**Finding the strain along [100] under uniaxial stress that gives MnS2 (Pnnm) a chosen volume per atom**

Here the strain along [100] under uniaxial stress serves as the setting to be tuned. The goal is a volume per atom of 14.141 Å³ for MnS2 (Pnnm), within 0.006 Å³, as calculated with SevenNet-l3i5 in SevenNet 0.13.0. Only the settings -1.5, -0.75, 0, +0.75 and +1.5 % are accessible in the calculations.

At +1.5 %, the result is 14.237 Å³.

The value obtained so far was too high. It is known that stretching a crystal usually gives it more volume. The next run therefore used +0.75 %, on the side this points to. It gave 14.206 Å³.

The last two runs suggest, by a linear estimate, a setting of about -0.82 %. The closest available one is -0.75 %. It gives 14.143 Å³.

The target was 14.141 Å³, and this result lies within the tolerance. The search therefore ends.